**Target surface energy among films with (11-20) faces**

Here I try to find, out of 10 films with (11-20) faces, one whose surface energy is 0.58 J/m² within 0.10 J/m². Each candidate is calculated separately with SevenNet-l3i5 in SevenNet. Earlier calculations provide the mean nearest-neighbour distance for each candidate, as follows.

| candidate | crystal structure | film | mean nearest-neighbour distance (Å) |
|---|---|---|---|
| TaMoC2(11-20) | P-6m2 | 4.4 Å | 2.0857 |
| Co2NiSi6(11-20) | P-3m1 | 3.8 Å | 2.2540 |
| Zr2CS(11-20) | P6_3/mmc | 5.1 Å | 2.3315 |
| Fe2TeSe(11-20) | P-6m2 | 4.0 Å | 2.5261 |
| Bi4Te3(11-20) | R-3m | 11.1 Å | 3.0202 |
| TiTaC2(11-20) | R-3m | 7.7 Å | 2.1406 |
| VMnN2(11-20) | R-3m | 5.8 Å | 1.9091 |
| Al2AsP(11-20) | R3m | 4.0 Å | 2.3508 |
| VN(11-20) | WC type | 6.8 Å | 1.9927 |
| CdO(11-20) | wurtzite | 7.2 Å | 2.1618 |

I chose candidates with this in mind: among films with (11-20) faces, earlier results show that the surface energy is mostly lower where the mean nearest-neighbour distance is larger. Starting with CdO(11-20), I obtain a surface energy of 0.71 J/m². To bring the value down, I pick Co2NiSi6(11-20), with a larger mean nearest-neighbour distance (2.2540 Å), and get 1.58 J/m². The result for Co2NiSi6(11-20) moved away from the target, against the rule of thumb, so the mean nearest-neighbour distance is not all that counts. I continue the search. Since the value is above the target, I choose Fe2TeSe(11-20), whose mean nearest-neighbour distance is larger at 2.5261 Å. Its result is 0.54 J/m². Fe2TeSe(11-20) meets the target with 0.54 J/m², after three runs.